Search over biaxial strain in the (111) plane for a wanted volume per atom of Al (fcc)

The question was at which biaxial strain in the (111) plane the volume per atom of Al (fcc) reaches 16.47 Å³, within 0.02 Å³. It was answered by calculations with EAM in LAMMPS 22 Jul 2025. Calculations are restricted to the settings -0.8, 0, +0.8 and +1.6 %, and no others can be run.

A first run was made at +1.6 % and gave 16.90 Å³.

Because the result so far was too high and stretching a crystal usually gives it more volume, 0 % was chosen next. It gave 16.61 Å³.

By a linear estimate through the last two runs, about -0.77 % would be needed. At -0.8 %, the nearest setting available, 16.47 Å³ was obtained.

This lies within the tolerance, and the search was stopped after three runs.